We seek, among 14 crystals of two elements, one whose heat capacity at 300 K is 23.73 J/(K·mol of atoms) within 0.20 J/(K·mol of atoms), calculating the heat capacity at 300 K of one candidate at a time with PBEsol in VASP 6.6.1. The table gives the known mean atomic mass of each candidate.

| candidate | structure | mean atomic mass (u) |
|---|---|---|
| Li3Sb | P6_3/mmc | 35.6 |
| TaNb3 | Fm-3m | 114.9 |
| GeSn | zinc blende | 95.7 |
| TiSi | Pnma | 38.0 |
| BaZn | R-3m | 101.4 |
| AuPt3 | Cu3Au type | 195.6 |
| CaSe | rock salt | 59.5 |
| ZrNi | Cmcm | 75.0 |
| NiAs | NiAs type | 66.8 |
| Li3In2 | R-3m | 50.1 |
| GaNi | CsCl type | 64.2 |
| Na2Se | antifluorite | 41.7 |
| TaV3 | Fm-3m | 83.4 |
| Si3Ge | Fmm2 | 39.2 |

Earlier results for crystals of two elements show that those with a higher mean atomic mass mostly have a higher heat capacity at 300 K. This guides the choice among the candidates.

1. For GaNi, the first candidate, the heat capacity at 300 K is 24.92 J/(K·mol of atoms).
2. Above the target, so the choice moves to a lower mean atomic mass. Li3Sb (35.6 u) gives 22.26 J/(K·mol of atoms).
3. Estimate (straight line, last two results): mean atomic mass of 51.4 u. Remaining candidate closest to it: Li3In2, 50.1 u. Result: 23.53 J/(K·mol of atoms).

This meets the target of 23.73 J/(K·mol of atoms), so the search ends with this crystal.